Volume per atom of MgAl2O4 (R3m) as a function of biaxial strain in the (0001) plane

This section determines the biaxial strain in the (0001) plane at which the volume per atom of MgAl2O4 (R3m) reaches 9.262 Å³, within 0.010 Å³. The question is answered by calculations with PET-MAD-S 1.6 in UPET 0.3.1. Only the settings -1.5, -1, -0.5 and 0 % are accessible to calculation.

The first run, at 0 %, gives 9.371 Å³. The result so far is too high. The relation that stretching a crystal usually gives it more volume determines the side on which the search continues, and the calculation at -1 % yields 9.227 Å³. With the target bracketed by the runs at -1 % and 0 %, an intermediate setting of -0.5 % is tried, giving 9.299 Å³. The search ends without a setting that meets the tolerance. The target of 9.262 Å³ falls between the values obtained for -1 % and -0.5 %, two neighbouring settings, and the nearer result is that of -1 %, namely 9.227 Å³. Interpolating linearly between them gives an estimate of about -0.76 %.